Calculations with PET-OMAD-S in UPET serve to determine the share of As replaced by Sb at which AlAs (zinc blende) reaches a longitudinal speed of sound of 5.591 km/s, within 0.050 km/s. Calculations can be carried out only at the following settings: 0, 25, 50, 75 and 100 %.

The search starts at 100 %, which gives 4.521 km/s.

Because the opening run used the extreme setting and fell short of the target, the remaining options all lie on one side of it. Next in line is 75 %, with a result of 4.793 km/s.

Drawing a straight line through the last two results points to about 2 %. At 0 %, the nearest setting available, the result is 5.608 km/s.

This is within the tolerance of the target, and the search ends.

Listed in the following table are all runs, in the order they were made.

\begin{tabular}{lr}
\hline
share replaced (\%) & longitudinal speed of sound (km/s) \\
\hline
100 & 4.521 \\
75 & 4.793 \\
0 & 5.608 \\
\hline
\end{tabular}